Adjusting the pressure to set the density of PbSe (rock salt)

For PbSe (rock salt), we searched for the pressure yielding a density of 8.96 g/cm³ within 0.04 g/cm³, with each run calculated at the PET-OMAD-S level in UPET. Runs can be carried out only at 0, 2, 4 and 6 GPa, with no intermediate settings.

The first run, at 0 GPa, gives 8.36 g/cm³. It is known that pressure raises the density. As the value reached so far is too low, the search moves to the side this points to, where 2 GPa gives 8.69 g/cm³. According to a linear estimate from the last two runs, the target is reached at about 3.6 GPa. At 4 GPa, the closest available setting, we find 8.98 g/cm³. The value is within the tolerance, which ends the search.